This search goes through 10 crystals of space group P6/mmm looking for a volume per atom of 20.21 Å³, within 0.40 Å³. We run LDA in VASP on one candidate at a time.

For guidance we have the mean atomic mass of all candidates, as follows:

<table>
<tr><th>candidate</th><th>mean atomic mass (u)</th></tr>
<tr><td>LuH2</td><td>59.00</td></tr>
<tr><td>Li2Pd</td><td>40.10</td></tr>
<tr><td>Ge</td><td>72.63</td></tr>
<tr><td>AgB2</td><td>43.16</td></tr>
<tr><td>RbAu5</td><td>178.39</td></tr>
<tr><td>TiSi2</td><td>34.68</td></tr>
<tr><td>RhPb</td><td>155.06</td></tr>
<tr><td>ZrB2</td><td>37.61</td></tr>
<tr><td>BaAl9Fe2</td><td>40.99</td></tr>
<tr><td>MgB2</td><td>15.31</td></tr>
</table>

For crystals of space group P6/mmm, past results suggest that a larger volume per atom usually comes with a higher mean atomic mass. We pick candidates with that in mind. Starting with Li2Pd, we get a volume per atom of 12.86 Å³. Since we fell short, the next candidate is RbAu5, whose mean atomic mass is higher at 178.39 u. It comes out at 20.58 Å³. With that, we have found the crystal we wanted, and no further candidates need checking.